### Share of Te replaced by S as a control parameter for the lattice parameter a of FeTe2 (Pnnm)

For FeTe2 (Pnnm), the share of Te replaced by S is sought at which the lattice parameter a comes to 4.608 Å, with a tolerance of 0.040 Å. Each run is a PBEsol calculation in VASP. Calculations are available only at 0, 25, 50, 75 and 100 %.

Beginning at 100 %, the calculation returns 4.370 Å.

A value that is too low at the extreme setting of the range leaves only one direction open. The search continued with 75 % and obtained 4.627 Å.

The value falls within the tolerance, which ends the search after two runs.

Interpolation between the runs places the exact value of 4.608 Å at about 76.8 %.